Calculations with PBE in VASP are used to identify the share of Zn replaced by Mg that brings the volume per atom of Zn4CdO5 (Cm) to 13.075 Å³, within 0.008 Å³. Calculations can be performed only at the following settings: 0, 25, 50, 75 and 100 %.

The search begins at 25 %, where the result is 13.143 Å³. As the value is too high and the direction of change is not yet known, a second run at 50 % is performed, with a result of 13.091 Å³.

Since the previous change was in the right direction but too small, the setting is advanced to 100 %, where the result is 13.031 Å³. A straight line fitted to the last two values meets the target at approximately 63 %. The run at 75 %, the setting closest to this estimate, returns 13.053 Å³. Between the neighbouring settings 50 % and 75 % the computed value passes through the target of 13.075 Å³, but neither calculation comes within the tolerance. The best available result is that of 50 %, at 13.091 Å³, while a linear estimate between the two places the target near 61 %.